The task is to identify, among 13 crystals with the rock-salt structure, one with a volume per atom of 32.033 Å³ within 0.800 Å³. Calculations with PET-MAD-S 1.6+D3(BJ) in UPET are carried out for one candidate at a time.

The table below gives the known mean atomic mass for every candidate.

```
candidate  mean atomic mass (u)
AgI                         117
MgTe                         76
CsI                         130
NaH                          12
NaBr                         51
LiF                          13
NaF                          21
LiCl                         21
BaS                          85
SrSe                         83
CaTe                         84
BaO                          77
AgCl                         72
```

The choice among the candidates draws on earlier results for crystals with the rock-salt structure, in which those with a higher mean atomic mass mostly also have a larger volume per atom.

The first candidate is SrSe, whose volume per atom comes out as 30.264 Å³.

Since the value falls short of the target, the next candidate was chosen with a higher mean atomic mass. This is BaS, at 85 u, and the result was 32.580 Å³.

This identifies the crystal sought, and no further candidates need to be examined.